Using PBE in GPAW, I searched for the strain along [001] under uniaxial stress at which the minimum direct gap of Ge3SnO8 (Cmmm) equals 1.00 eV, within a tolerance of 0.02 eV. As it stands, we can compute results at -4.5, -3, -1.5 and 0 % and at no other settings.

The first run, at 0 %, gave 0.85 eV. -3 % was tried next, because the first run, made at the end of the range of settings, gave a value that was too low and left candidates on one side only. It gave 1.15 eV. A linear estimate based on the last two runs gives about -1.5 %, so I took the nearest available setting, -1.5 %. It gave 1.00 eV. With this result the target is met within the tolerance, after three runs.